Using GPAW 26.7.0 with LDA, candidates from 9 films that contain silver are calculated one by one until the ionisation energy matches 5.39 eV within 0.04 eV. Structures were not relaxed with the method used here but earlier, with PBEsol. The table below lists the band gap of every candidate, taken from earlier calculations.

```
candidate        crystal structure                     film  band gap (eV)
CuAgS(100)                    Cmcm                    3.9 Å            2.4
Na2AgH3S3(100)                   –  11 Å, Ag at the surface            1.5
AgGaS2(110)                  I-42d                    4.0 Å            2.4
GaAgSe2(110)                 I-42d                    4.2 Å            2.1
AgCl(001)                rock salt                   10.9 Å            0.8
AgBiTeO(100)                P4/nmm                    8.1 Å            0.2
BaTiAg2Se4(001)               I222                    8.4 Å            1.1
AgBiO2(010)                   C2/m                    5.3 Å            1.3
GaAgTe2(110)                 I-42d                    8.9 Å            1.2
```

Among films that contain silver, earlier results show that a larger band gap mostly goes with a higher ionisation energy. We use this to choose the next candidate. The first candidate is AgGaS2(110), with an ionisation energy of 6.50 eV. Too high. A smaller band gap is needed, so GaAgTe2(110) (1.2 eV) is next, giving 5.38 eV. That is within the tolerance, so this crystal is the answer, found after two runs.